Goal: among 9 films that contain phosphorus, one with an ionisation energy of 5.3 eV, within 0.1 eV. Candidates run one by one with PBE+D4 in CP2K 2026.2.

The mean nearest-neighbour distance of each candidate is known from earlier calculations.

```
candidate      crystal structure                     film  mean nearest-neighbour distance (Å)
In3SbP2(100)                Imm2                    8.7 Å                                 2.60
GaP(110)             zinc blende                    7.7 Å                                 2.34
In5Sb2P3(110)                  –  10 Å, Sb at the surface                                 2.58
In5As2P3(110)                  –  10 Å, As at the surface                                 2.55
BP(11-20)               wurtzite                   14.4 Å                                 1.92
In5P3N2(110)                   –   10 Å, N at the surface                                 2.35
P3N5(100)                   Imm2                    5.2 Å                                 1.58
InP(110)                       –   10 Å, P at the surface                                 2.54
Cd2AsP(010)                    –    8 Å, P at the surface                                 2.47
```

The choice is guided by earlier results for films that contain phosphorus: where the mean nearest-neighbour distance is larger, the ionisation energy is mostly lower.

Run 1 is P3N5(100), with ionisation energy at 6.9 eV.

To bring the result down, GaP(110) was tried, having a larger mean nearest-neighbour distance of 2.34 Å. It gives 5.3 eV.

It is within tolerance, so this is the crystal sought.